Calculations with PBE in CP2K 2026.2 are used to determine the pressure at which the mean nearest-neighbour distance of NaBr (rock salt) equals 2.9539 Å, within 0.0090 Å. The settings at which a calculation may be performed are restricted to 0, 1.5, 3 and 6 GPa.

A first run is made at 0 GPa, and a value of 3.0225 Å is obtained. The next setting is fixed by the observation that pressure usually brings the atoms closer together. As the present value is too high, the run is made at 3 GPa. It gives 2.9115 Å. If the last two points are joined by a straight line, the target is met at roughly 1.9 GPa. At 1.5 GPa, the nearest setting that can be used, the result is 2.9599 Å. This value is accepted, as it lies within the tolerance of the target.